# Finding the biaxial strain in the (010) plane at which AlNi (C2/m) reaches a target density

For AlNi (C2/m), the biaxial strain in the (010) plane is varied until the density comes to 5.963 g/cm³, within 0.010 g/cm³. The calculations use LDA in SIESTA 5.4.2. The available settings are -2, -1, 0, +1 and +2 %, and runs at any other setting are not possible.

The first run, at 0 %, gives 6.029 g/cm³. Value too high. The correction follows from the fact that stretching a crystal usually lowers its density, so +2 % is run next and gives 5.895 g/cm³. A straight line through the last two runs reaches the target at about +1.0 %. The nearest available setting is +1 %, which gives 5.965 g/cm³. This is within the tolerance, and the search ends after three runs.